Calculations with PBEsol, run in FLEUR, are used here to find the biaxial strain in the (100) plane that brings the Fermi velocity of Ti2CoCu (P4/mmm) to 2.284 ×10⁵ m/s within 0.007 ×10⁵ m/s. Before these calculations, the crystal structures had been relaxed with PBE. Here the choice is restricted: a run can be set up at -2, -1, 0, +1 and +2 %, but nowhere else.

Starting at -1 %, the calculation gives 2.339 ×10⁵ m/s. With the value too high and no direction yet known, the next calculation goes to 0 %. It returns 2.283 ×10⁵ m/s. That is within the tolerance, so the search ends after two runs. Strictly, interpolation between the runs suggests 2.284 ×10⁵ m/s is hit at about -0.02 %.